We search 9 crystals that contain nitrogen for a band gap of 6.43 eV, allowing a tolerance of 0.10 eV. Each candidate is treated individually with VASP at the TASK level. Structural relaxation preceded the present calculations and was carried out with HSE06.

For every candidate, the mean atomic mass is available beforehand and is summarized in the table.

| candidate | structure | mean atomic mass (u) |
|---|---|---|
| ScAlN2 | P-4m2 | 25.0 |
| AlGaIn2N4 | Cmmm | 47.8 |
| InBN2 | R3m | 38.4 |
| MgAlNO | Pmc2_1 | 20.3 |
| SiN2 | Pa-3 | 18.7 |
| GaBN2 | R3m | 27.1 |
| Al3B3SbP2N3 | P31m | 28.3 |
| Mg3N2 | P6_3/mmc | 20.2 |
| Si5SnN8 | Pm | 26.5 |

Within crystals that contain nitrogen, a higher mean atomic mass has mostly been found together with a smaller band gap in previous results, and this observation informs which candidate is examined next. The first candidate is ScAlN2, with a calculated band gap of 3.15 eV. This result is too low, so a crystal with a lower mean atomic mass is chosen next: SiN2, with a mean atomic mass of 18.7 u. It gives 6.43 eV. With this result, the desired crystal has been found after two runs in total.